Adjusting strain along [001] under uniaxial stress to reach a set mean nearest-neighbour distance for MnCoNi2 (Pmmm)

Question: at which strain along [001] under uniaxial stress does the mean nearest-neighbour distance of MnCoNi2 (Pmmm) reach 2.4786 Å, within 0.0020 Å? Answered by calculations with MEAM in LAMMPS 22 Jul 2025. Available settings for the runs: -1, -0.5, 0, +0.5 and +1 %. No other values can be run.

First run at 0 %: 2.4833 Å. Value too high at this point. Because stretching a crystal usually moves its atoms apart, the correction points toward −1 %. Run at −1 %: 2.4609 Å. The results at −1 % and 0 % enclose the target. At −0.5 %, in between, the value is 2.4721 Å. Between −0.5 % and 0 % there is no further setting, and the target 2.4786 Å lies between their results without either being within tolerance. Nearest result: 2.4833 Å, from 0 %. Estimated crossing by straight line: about −0.21 %.